To find out which share of Ag replaced by Cu gives AgBr (rock salt) a volume per atom of 21.41 Å³, within 0.30 Å³, we carry out a series of r2SCAN calculations in VASP. Calculations are available only at the following settings: 0, 25, 50, 75 and 100 %.

We begin at 0 % and obtain 24.19 Å³. Starting at the limit of the range, the first run gave too high a value. The remaining settings all lie on one side of it. Of these, 50 % comes next. Its run gives 21.93 Å³.

We are closer but not there yet, so the next run goes further, to 75 %. It yields 20.65 Å³. The two neighbouring settings 50 % and 75 % bracket the target of 21.41 Å³, and neither comes within the tolerance. The nearer result belongs to 50 % and equals 21.93 Å³. Drawing a straight line between the two results suggests that the target would be reached at about 60 %.

To summarise the procedure, the runs are set out below in the order in which they were carried out.

```
share replaced (%)  volume per atom (Å³)
0                                  24.19
50                                 21.93
75                                 20.65
```